### Screening films that contain oxygen for a target electron affinity

We search 11 films that contain oxygen for a crystal whose electron affinity is 3.451 eV to within 0.080 eV. Each candidate is calculated separately with HSE06, using VASP. The structures were not relaxed with the method used for these calculations. They come from an earlier relaxation with PBEsol. The following table collects the band gap of the candidates, as obtained in earlier calculations.

```
candidate              crystal structure                    film  band gap (eV)
ZrO2(100)                       P4_2/nmc                   7.2 Å           5.09
GeSnO4(001)                       P2_1/c                   4.9 Å           2.43
AlInSi2O7(001)                         –  9 Å, In at the surface           3.53
LaTaSi2O8(100)                     I-4m2                  10.3 Å           4.59
NbInO4(001)                         P2/c                   5.1 Å           4.24
K3Ca3Se2C3O7F3(11-20)                  –  8 Å, Se at the surface           3.73
AlGaSi2O7(001)                         –  9 Å, Ga at the surface           5.77
Mg2ZnO3(10-10)                     P-3m1                  10.4 Å           1.19
ScAl2InO6(010)                    P2_1/c                   5.1 Å           3.71
La2O3(001)                         P-3m1                  12.1 Å           5.34
LiNbO3(11-20)                        R3c                  10.3 Å           4.49
```

For films that contain oxygen, earlier results suggest that the electron affinity is mostly smaller where the band gap is larger. We use this as a guide.

AlGaSi2O7(001) is the first candidate. Its result is 2.177 eV. Because the last result is too low, the next choice is LiNbO3(11-20), a crystal with a smaller band gap (4.49 eV). It gives 3.511 eV. With this result inside the tolerance, the search stops here, after two runs.